For SnPb3Se4 (P4/mmm) I look for the strain along [110] under uniaxial stress that brings the volume per atom to 29.773 Å³ within 0.040 Å³. The runs are PBE calculations done in VASP. Calculations can be done at 0, +0.8, +1.6 and +2.4 % and at no other settings.

At +1.6 % the result is 29.906 Å³.
The value so far is too high. Since stretching a crystal usually gives it more volume, I move to +0.8 %, which gives 29.696 Å³.
Since the settings +0.8 % and +1.6 % are adjacent and bracket 29.773 Å³ without either coming within the tolerance, no setting satisfies the target. I take +0.8 %, with 29.696 Å³, as the closest result. Linear interpolation between the two suggests about +1.09 %.